The goal is a volume per atom of 11.01 Å³ for ZrSiO4 (I4_1/amd), give or take 0.01 Å³. The question is what strain along [001] under uniaxial stress gets there. We use rigid-ion Morse calculations in LAMMPS to find out. Runs were possible at a fixed set of settings only. These were -0.75, 0, +0.75 and +1.5 %.

We start at -0.75 %. The result is 10.87 Å³. The current value is too low. Here the physics helps, since stretching a crystal usually gives it more volume. The next setting is therefore +0.75 %. It gives 10.96 Å³. Fitting a straight line to the last two runs gives about +1.58 %. So the next run is at +1.5 %. It gives 11.01 Å³. The value is within the tolerance. No further runs are needed.